Here is the search for a substitution energy of 0.84 eV, within 0.04 eV, among 12 silicon-doped crystals that contain arsenic. Each candidate was calculated in turn with SevenNet-0 in SevenNet.

For each candidate, the change in volume per atom is known from previous calculations:

| candidate | crystal structure | defect | change in volume (%) |
|---|---|---|---|
| Ga3AlAs4 | P-4m2 | Si-doped, +1% biaxial strain in the (001) plane, cell of 32 atoms | -0.31 |
| Al5SbAs4 | I-4 | Si-doped, cell of 40 atoms | -1.06 |
| AlGaIn2As4 | R3m | Si-doped, cell of 32 atoms | -0.29 |
| GaAlAs2 | P4/mmm | Si-doped, cell of 32 atoms | -0.46 |
| SrAl2GaAs | P3m1 | Si-doped, cell of 30 atoms | -0.61 |
| GaIn2As3 | P3m1 | Si-doped, cell of 36 atoms | -0.24 |
| AlGa2As3 | I-4m2 | Si-doped, −1.2% biaxial strain in the (001) plane, cell of 30 atoms | -0.39 |
| Ga2InAs3 | Imm2 | Si-doped, cell of 30 atoms | -0.17 |
| AlGaAsN | P3m1 | Si-doped, cell of 32 atoms | -0.43 |
| BaSrPd4As4 | C2/m | Si-doped, cell of 30 atoms | -0.80 |
| Li2Mg3As2S | P4/mmm | Si-doped, cell of 32 atoms | -0.32 |
| GaAl3As4 | P-3m1 | Si-doped, cell of 32 atoms | -0.36 |

Earlier results for silicon-doped crystals that contain arsenic show that those with a larger change in volume per atom mostly have a higher substitution energy as well, so I used that to guide the choice.

First up was Si-doped Al5SbAs4, with a result of 0.61 eV.

To bring the value up, I chose Si-doped BaSrPd4As4, with a larger change in volume per atom of -0.80 %, and it gave -0.15 eV.

Contrary to the rule of thumb, Si-doped BaSrPd4As4 ended up further from the target, so other things besides the change in volume per atom matter too. Since the result was too low, I moved to a crystal with a larger change in volume per atom, Si-doped AlGaIn2As4 (-0.29 %), and got 0.75 eV.

Going by a straight line through the last two results, a change in volume per atom of about -0.24 % should hit the target. That made Si-doped GaIn2As3, with -0.24 %, the next choice, and it gave 0.75 eV.

The value was below the target. Going to a larger change in volume per atom meant Si-doped Ga2InAs3, at -0.17 %, which gave 0.84 eV.

This one fits, and the search ended after five runs.